**Finding the share of Te replaced by Se at which TiSn3Te4S4 (C2/m) reaches a set formation energy**

This search finds the share of Te replaced by Se that gives TiSn3Te4S4 (C2/m) a formation energy of -0.50 eV/atom, within 0.01 eV/atom. Each run is a PBEsol calculation in CP2K. Calculations are available only at 0, 25, 50, 75 and 100 %.

The first run, at 25 %, gives -0.42 eV/atom. Above the target, and with one run the way to go is unclear. The run at 0 % gives -0.40 eV/atom. The change went the wrong way, so the next run is at 50 %, on the opposite side, yielding -0.46 eV/atom.

A straight line through the last two runs reaches the target at about 83 %. The nearest available setting, 75 %, gives -0.48 eV/atom. Right direction, not far enough. The run at 100 % gives -0.50 eV/atom. This matches the target within the tolerance. The search ends here, after five runs.